Which of the crystals of space group Fm-3m has the wanted Young's modulus

The question was which of these 9 crystals of space group Fm-3m has a Young's modulus of 73 GPa, give or take 3 GPa. I ran the candidates one by one with PBE in CP2K. Earlier calculations give the formation energy for each candidate:

| candidate | formation energy (eV/atom) |
|---|---|
| BaSrZr2O6 | -3.275 |
| Cs2SnI6 | -1.104 |
| K2InAgCl6 | -1.402 |
| LaNi2PbS6 | -0.570 |
| LiRePb2O6 | -1.563 |
| Rb2SeBr6 | -1.102 |
| Sr6SnPbO2 | -1.457 |
| K2MgZnF6 | -2.882 |
| Ba2HfTiS6 | -1.797 |

I chose by formation energy. In earlier results for crystals of space group Fm-3m, crystals with a higher formation energy mostly have a lower Young's modulus.

1. I started with LiRePb2O6, which gave 97 GPa.
2. That is too high, so I picked a crystal with a higher formation energy: Cs2SnI6, at -1.104 eV/atom. It gave 9 GPa.
3. From the last two results, a linear estimate suggests a formation energy of about -1.438 eV/atom. So I ran Sr6SnPbO2, whose formation energy of -1.457 eV/atom is closest. That gave 81 GPa.
4. A straight line through the two latest results hits the target at a formation energy of about -1.418 eV/atom. The best match left is K2InAgCl6, at -1.402 eV/atom, and it gave 21 GPa.

I stopped the search after four runs. We were aiming at 73 GPa, and the crystal did not turn up. From the results and the search rule, its formation energy should be between -1.457 eV/atom and -1.402 eV/atom. There is no untried candidate in that range. The nearest result was for Sr6SnPbO2, at 81 GPa.